This section determines, by PBE calculations in GPAW, the pressure that brings the density of Cr2FeRuN (P4/mmm) to 8.56 g/cm³ within 0.01 g/cm³. The set of permitted settings is restricted to 0, 1.5, 3 and 4.5 GPa.

Run 1: at 1.5 GPa, result 8.47 g/cm³. The setting 3 GPa is chosen next, since the value so far is too low and pressure raises the density. The calculation at 3 GPa gives 8.52 g/cm³.

From the last two runs a linear estimate gives about 4.2 GPa, so the next run is at 4.5 GPa, the nearest setting to it. It returns 8.56 g/cm³. With this result the target of 8.56 g/cm³ is reached within the tolerance, and the search stops.